# Matching a wanted minimum direct gap among crystals of space group P-42m

In this exercise we look among 10 crystals of space group P-42m for one with a minimum direct gap of 2.9 eV, within 0.1 eV. The minimum direct gap is calculated for one candidate at a time with PBEsol in VASP.

The table below lists the volume per atom of every candidate, taken from earlier calculations.

| candidate | volume per atom (Å³) |
|---|---|
| ZnGa6SiN8 | 11.1 |
| ZrHf2GeO8 | 10.5 |
| AlGa2BN4 | 9.6 |
| AlGaB2N4 | 8.2 |
| ScAlGa2N4 | 11.8 |
| MgCdCu4Sn2S8 | 20.5 |
| Zn4Te2SeS | 24.2 |
| Zr2HfTiS8 | 19.4 |
| Zr2HfTiO8 | 10.7 |
| Zr2HfTiSe8 | 22.6 |

Earlier results for crystals of space group P-42m show that those with a larger volume per atom mostly have a smaller minimum direct gap, and we use this to guide the choice of candidates.

1. The first candidate is Zr2HfTiS8, and the calculation gives 0.6 eV.
2. That falls short of the target, so we move to AlGa2BN4, which has a smaller volume per atom of 9.6 Å³. The calculation gives 2.9 eV.

This is the crystal we wanted, found after two runs.